## The formation energy of crystals of three elements and the search for a match

The search covers 12 crystals of three elements. The goal is a formation energy of -1.92 eV/atom, within 0.08 eV/atom. One by one, candidates get a PBE+U calculation in VASP.

Earlier calculations give the volume per atom of each candidate. The table lists them.

```
candidate  structure  volume per atom (Å³)
V2Bi2O7        Fd-3m                  12.6
K2Cr4O9       P4_2/m                  16.1
Cs6Mn2O5    P4_2/mnm                  27.7
GdAg12Rh       Fm-3c                  19.7
KCr11O17         R3m                  12.9
GdMg4Zn8        C2/m                  18.2
GdMg3Ni8         R3m                  13.8
Gd3Ga4Cu4         Cm                  19.2
K5FeO4          Pmmn                  20.6
MnSbO4        C222_1                  13.0
CoAuF3          R-3c                  13.4
Gd2Pd3Si5       Ibam                  17.3
```

Earlier results for crystals of three elements show a pattern. Those with a larger volume per atom mostly have a higher formation energy. This guides the choice of the next candidate.

For Cs6Mn2O5, the first candidate, the formation energy is -1.47 eV/atom. To bring the value down, we need a smaller volume per atom. K5FeO4 has 20.6 Å³ and gives -1.53 eV/atom. The result is above the target. We turn to a crystal with a smaller volume per atom: GdMg4Zn8, at 18.2 Å³. Its result is -0.13 eV/atom. The result for GdMg4Zn8 moved away from the target, against the rule of thumb. So the volume per atom is not all that counts. The search goes on. To bring the value down, we need a smaller volume per atom. V2Bi2O7 has 12.6 Å³ and gives -2.10 eV/atom. Draw a straight line through the last two points. It reaches the target at a volume per atom of roughly 13.1 Å³. MnSbO4, at 13.0 Å³, is the closest match left. It gives -1.90 eV/atom. This crystal is the one that was sought, and the search stops.